We want to find, among 8 crystals that contain antimony, one with a Young's modulus of 107.06 GPa (within 2.00 GPa). Each candidate is calculated in turn using MACE-MPA-0 in MACE 0.3.16.

The table below lists the volume per atom of each candidate, as known from earlier calculations.

```
candidate	structure	volume per atom (Å³)
In6Sb5N	P31m	31.43
Na4PtRuSb4	C2/m	25.78
Al2Ga2Sb3P	P-4m2	27.41
Ga2In2Sb3N	R3m	27.66
BiSbS2O2	Cmmm	19.67
AlGaInSb3	Pmn2_1	31.76
Mn3Co3Sb2As	P-62m	14.72
Al5Sb2As3	R3m	25.68
```

For crystals that contain antimony, earlier results show that those with a larger volume per atom mostly have a lower Young's modulus. That helps decide which candidate to try next.

For the first calculation I took Al2Ga2Sb3P. The result is 73.09 GPa. That is too low, so the next candidate should have a smaller volume per atom: BiSbS2O2, with 19.67 Å³. It gives 79.55 GPa. Too low, so the next choice is Mn3Co3Sb2As, whose volume per atom is smaller at 14.72 Å³. The result is 116.49 GPa. To sum up the three runs: the results and the search rule point to a volume per atom somewhere between 14.72 Å³ and 19.67 Å³ for the crystal we want. Looking through the candidates not yet tried, none has a volume per atom in that interval. The best result so far remains 116.49 GPa, for Mn3Co3Sb2As.